# The Young's modulus of crystals that contain boron: selecting a candidate with a desired value

The aim here is to identify, among 14 crystals that contain boron, a crystal whose Young's modulus equals 325 GPa within 20 GPa. Candidates are calculated one after another with PET-OMAD-S in UPET.

Earlier calculations provide the mean nearest-neighbour distance for every candidate, as given in the following table.

```
candidate           mean nearest-neighbour distance (Å)
Al5BP6 (Cm)                                      2.2352
TiTa2B6 (R-3m)                                   1.9682
TiVB2 (C2/m)                                     2.0204
B5Sb2P3 (R3m)                                    2.0020
Cd3Sn3B2C2 (P-6m2)                               2.2992
GaBO3 (R-3c)                                     1.5035
BSbAsP (R3m)                                     2.1384
Sc6SnB2Sb (P4/mmm)                               2.4827
B4PN3 (P-43m)                                    1.6631
LuY2B6 (R-3m)                                    2.1199
Ga2InBAs4 (Pm)                                   2.2931
Al2BAs2P (Imm2)                                  2.1855
ScAlGaBP4 (P1)                                   2.1871
HfNbB4 (P6/mmm)                                  2.0157
```

Earlier results for crystals that contain boron show that those with a larger mean nearest-neighbour distance mostly have a lower Young's modulus, and this guides the choice of candidates.

1. ScAlGaBP4 is calculated first and gives 75 GPa.
2. Since the value falls short of the target, the next candidate should have a smaller mean nearest-neighbour distance. The choice falls on TiTa2B6 (1.9682 Å), which gives 501 GPa.
3. A straight line through the preceding two results meets the target at a mean nearest-neighbour distance of approximately 2.0586 Å. The candidate closest to this is TiVB2, with 2.0204 Å, and it yields 435 GPa.
4. Since the value exceeds the target, the next candidate should have a larger mean nearest-neighbour distance. The choice falls on Al2BAs2P (2.1855 Å), which gives 127 GPa.
5. The last two results, joined by a straight line, point to a mean nearest-neighbour distance of about 2.0794 Å. This is best matched among the remaining candidates by LuY2B6 (2.1199 Å), for which the value is 337 GPa.

The result matches the target of 325 GPa, so this crystal is the one sought.